Our question concerns MnBiSbTe4 (single layer): what biaxial strain in its plane brings its mean nearest-neighbour distance to 3.0222 Å, give or take 0.0020 Å? To find out, we run PET-OMat-S calculations in UPET. The calculations in this exercise can only be run at the following settings: 0, +1.2, +2.4 and +3.6 %.

We begin with a run at +1.2 %, which gives 2.9979 Å. Since the value is too low and stretching a crystal usually moves its atoms apart, there is no need to test settings on the other side. The next run, at +3.6 %, produces 3.0223 Å. Since the value now falls within the tolerance, no further runs are needed, and the search finishes after two runs.